## Determination of the strain along [001] under uniaxial stress at which PbTiO3 (P4mm) attains a specified density

The density of PbTiO3 (P4mm) is to be brought to 7.997 g/cm³, within 0.010 g/cm³, by adjusting the strain along [001] under uniaxial stress. Each run is a PBEsol calculation in Quantum ESPRESSO 7.5. The available runs are limited to the settings -4.5, -3, -1.5 and 0 %.

At 0 %, the starting point, the result is 7.923 g/cm³. The search has so far produced a value that is too low. Because stretching a crystal usually lowers its density, it proceeds to −1.5 %, where the result is 7.991 g/cm³. The result meets the target within the tolerance, and the search stops here, after two runs.